For ScBO3 (R-3c), we look for the biaxial strain in the (11-20) plane at which the density comes to 3.423 g/cm³, allowing 0.008 g/cm³ either way. We use CHGNet 0.3.0 in the chgnet package for each calculation. Only the settings -2, -1, 0, +1 and +2 % can be used for the runs, so we have to pick from this list.

We start at 0 % and get 3.346 g/cm³. So far the value is too low. Here some physics helps: stretching a crystal usually lowers its density. Following that, we try -2 % and get 3.425 g/cm³. The run at -2 % gives 3.425 g/cm³, which meets the target. We can stop here, after two runs.